We sought, among 8 crystals that contain selenium, one with a minimum direct gap of 2.165 eV, within 0.070 eV. The minimum direct gap was calculated for one candidate at a time, using optB88-vdW in SIESTA. For every candidate, the mean atomic mass is available beforehand, as listed below.

```
candidate	structure	mean atomic mass (u)
Li6SeS2	I4/mmm	20.53
Zn4TeSe3	R3m	78.25
Na2HgSnSe3S	Cm	79.28
Ga2In2Se3S	P3m1	79.76
Zn5SeS4	I-4m2	53.41
Mg2Zn2SeS3	Amm2	44.32
Mg3HgSeS3	P3m1	56.08
SiSe2	Cc	62.01
```

Guided by earlier results for crystals that contain selenium, candidates were chosen on the basis that a higher mean atomic mass mostly goes with a smaller minimum direct gap among them. Starting with Li6SeS2, we obtain a minimum direct gap of 3.664 eV. With the value above the target, we turned to Mg2Zn2SeS3, whose mean atomic mass is higher at 44.32 u, giving 2.158 eV. This value for Mg2Zn2SeS3, 2.158 eV, meets the target, completing the search.